## Biaxial strain in the (001) plane required for a target density in MnIr (P4/mmm)

We want to find the biaxial strain in the (001) plane that brings the density of MnIr (P4/mmm) to 15.97 g/cm³, within 0.05 g/cm³. The density is calculated with PBEsol, using Quantum ESPRESSO. Calculations can be run only at the following settings: -2.4, -1.2, 0, +1.2 and +2.4 %.

We start at +2.4 %, which gives 15.74 g/cm³. The value so far is too low. Since stretching a crystal usually lowers its density, the next run moves to +1.2 %, which gives 15.95 g/cm³. That result is close enough to 15.97 g/cm³, and the search stops.